## Which pressure gives InGaZnO4 (R3m) the band gap we want?

I want the band gap of InGaZnO4 (R3m) to come to 1.21 eV, within 0.01 eV, and I search for the pressure that achieves this with PBEsol calculations in the unnamed plane-wave code. Keep in mind that the calculations cover just 0, 0.9, 2.1, 3, 4.5, 9, 15, 22.5 and 30 GPa. Values in between were not computed.

I start at 0 GPa and get 1.17 eV. Too low on the first run, at a setting that cannot be pushed further: so the remaining candidates all lie on one side. The next run uses 3 GPa and gives 1.24 eV. Drawing a straight line through the last two results, I expect the target near 1.71 GPa. I run the closest available setting, 2.1 GPa, and get 1.22 eV. Close enough: the search finishes here, after three runs in total.